Pressure as a handle on the mean nearest-neighbour distance of Ni3PtSi2Ge2 (Pm)

We look for the pressure at which Ni3PtSi2Ge2 (Pm) has a mean nearest-neighbour distance of 2.3423 Å, within 0.0010 Å, using PBE in VASP. Only the settings 0, 1.5, 3 and 6 GPa are available for runs.

At 0 GPa, the first result is 2.3537 Å. The current result is too high. We know that pressure usually brings the atoms closer together, so we move to 1.5 GPa, and the value there is 2.3476 Å.

A linear estimate from the last two runs puts the target near 2.8 GPa. We run at 3 GPa, the closest setting available, and get 2.3419 Å. That is close enough to the target of 2.3423 Å, and the search stops.